Search of crystals that contain iron for a target net spin moment per atom

Which of 11 crystals that contain iron has a net spin moment per atom of 1.408 μB within 0.020 μB? Candidates are calculated one at a time with RPBE in SIESTA 5.4.2. The crystal structures were relaxed beforehand with a different method, PBE.

For each candidate, density of states near the Fermi level is already available from earlier calculations:

```
candidate	structure	DOS within 0.2 eV of the Fermi level (states/eV per atom)
FeCo2Ni2	I4/mmm	1.092
Fe4Ni3	C2/m	0.960
Sc2FeNiO6	R3	0.411
FeCoNi	Imm2	1.098
Fe2CoNi	Pmmm	0.991
Fe2Co4SiPb	R-3m	0.648
Fe2NiPt	P2/m	0.890
FeCo2Pd2	I4/mmm	0.826
FeCo2Pt2	I4/mmm	0.866
MnFeCo2Ni4	Pmm2	0.846
Ga2Fe3Co3Ni2	P4mm	0.720
```

For crystals that contain iron, earlier results show that those with a higher density of states near the Fermi level mostly have a larger net spin moment per atom. The next candidate is chosen on this basis.

Candidate 1: Sc2FeNiO6. Result: 0.200 μB. To raise the value, a crystal with a higher density of states near the Fermi level is taken: Fe4Ni3, at 0.960 states/eV per atom. Its result is 1.776 μB. A straight line through the last two results places the target at a density of states near the Fermi level of about 0.832 states/eV per atom. Of the remaining candidates, FeCo2Pd2 is nearest, at 0.826 states/eV per atom, and gives 1.401 μB. This crystal is the one sought. The search is complete.